# Density of Ni3Ge (Cu3Au type) as a function of strain along [111] under uniaxial stress

For Ni3Ge (Cu3Au type), which strain along [111] under uniaxial stress gives a density of 9.71 g/cm³ within 0.01 g/cm³? Calculations with LDA in CP2K 2026.2 decide. The admissible settings are -0.8, 0, +0.8 and +1.6 %, and no others.

At 0 %, the first run gives 9.75 g/cm³. It is known that stretching a crystal usually lowers its density. With the value too high, the search moves to +0.8 %, which gives 9.71 g/cm³. The target is 9.71 g/cm³, and this result is within the tolerance. Total: two runs.